Calculations with r2SCAN+rVV10 in VASP are used to find, among 11 crystals that contain manganese, one with a net spin moment per atom of 2.415 μB within 0.070 μB. Each calculation treats a single candidate. The structures used here are those obtained earlier by relaxation with PBEsol. Values of the density of states near the Fermi level are available for every candidate from prior calculations. They are given in the table.

```
candidate    structure  DOS within 0.2 eV of the Fermi level (states/eV per atom)
MnFe         CsCl type                                                       0.99
MnFeCo3Ni3       P-4m2                                                       0.73
MnFeNi            I4mm                                                       0.73
Mn2AlB2           Cmmm                                                       0.31
MnAgPtSn         F-43m                                                       0.32
LaMnSi2           Cmcm                                                       0.31
MnNi2Sb        Heusler                                                       0.48
MnFe2NiGe2        P3m1                                                       0.52
Mn3Pd       Cu3Au type                                                       1.23
MnGaAgPt         F-43m                                                       0.36
MnAgPtGe         F-43m                                                       0.31
```

Among crystals that contain manganese, a higher density of states near the Fermi level has mostly gone with a larger net spin moment per atom in earlier results, and the choice is made accordingly.

1. Starting with Mn2AlB2, one obtains 0.181 μB.
2. Too low a result calls for a higher density of states near the Fermi level. The candidate Mn3Pd, at 1.23 states/eV per atom, gives 2.418 μB.

With this result the search among the crystals is complete, after two runs.